## Finding a match in ionisation energy among films that contain fluorine

Here's a search through 10 films that contain fluorine for an ionisation energy of 8.352 eV (tolerance 0.300 eV). Each ionisation energy is an HSE06 calculation in the unnamed code, done one candidate at a time. The atomic positions and cells were relaxed with PBEsol first, and the calculations here were run on those structures. Earlier calculations give the following band gap for the candidates:

```
candidate,crystal structure,film,band gap (eV)
ZnSnF6(10-10),R-3,6.0 Å,4.66
Sr2NF(001),–,"13 Å, F at the surface",1.68
Sr10H2N5F3(001),–,"13 Å, H at the surface",1.94
BaNiF6(11-20),–,"11 Å, F at the surface",3.69
Sr10Br2N5F3(001),–,"13 Å, Br at the surface",2.11
Ge3F(111),–,"10 Å, H-capped, F at the surface",0.94
CrF3(10-10),R-3c,7.1 Å,3.24
PbClF(100),P4/nmm,8.1 Å,4.92
Sr10N5Cl2F3(001),–,"13 Å, Cl at the surface",2.20
Sr2Fe2Se2OF2(100),I4/mmm,4.0 Å,1.84
```

For films that contain fluorine, earlier results suggest that those with a larger band gap mostly have a higher ionisation energy too. That helps narrow down which candidate to try. Starting with Sr10N5Cl2F3(001), the calculated ionisation energy is 3.643 eV. The value falls short, so the search moves to a larger band gap. ZnSnF6(10-10), with 4.66 eV, comes out at 10.221 eV. Going by a straight line through the last two results, the target sits at roughly 3.96 eV in band gap. Next is BaNiF6(11-20) (3.69 eV), the closest match left, at 10.541 eV. BaNiF6(11-20) went in the opposite direction to what the band gap suggested, so the band gap is only a rough guide. Since the result is above the target, I picked a crystal with a smaller band gap, CrF3(10-10) with 3.24 eV, and got 8.449 eV. This one meets the target of 8.352 eV, so the search ends here after four runs.